### Selecting from crystals of space group P-6 that contain nitrogen by density

The search covers 8 crystals of space group P-6 that contain nitrogen, and ends when a candidate with a density of 6.4 g/cm³, within 0.3 g/cm³, is found. Each PBE calculation is done in SIESTA.

Known values of mean atomic mass for the candidates are as follows.

```
candidate  mean atomic mass (u)
Nb3Al3N8                   33.7
Si3Ge3N8                   29.6
Zr3Si3N8                   33.6
TaNb2V3N6                  50.3
Al3P3N8                    20.4
TaMoN2                     76.2
V3Al3N8                    24.7
TaNbN2                     75.5
```

Among crystals of space group P-6 that contain nitrogen, a higher mean atomic mass has mostly gone with a higher density in earlier results. The search uses this to pick the next candidate.

The search starts with Al3P3N8, which gives 3.1 g/cm³.

Too low, so TaNb2V3N6 is chosen next for its higher mean atomic mass of 50.3 u. Its result is 7.8 g/cm³.

This is too high, so a crystal with a lower mean atomic mass is tried next: Nb3Al3N8, whose mean atomic mass is 33.7 u. It gives 3.9 g/cm³.

Search closed after three runs. On the evidence gathered, the wanted mean atomic mass should lie between 33.7 u and 50.3 u. None of the candidates not yet calculated falls in that window. Of those calculated, TaNb2V3N6 came nearest, at 7.8 g/cm³.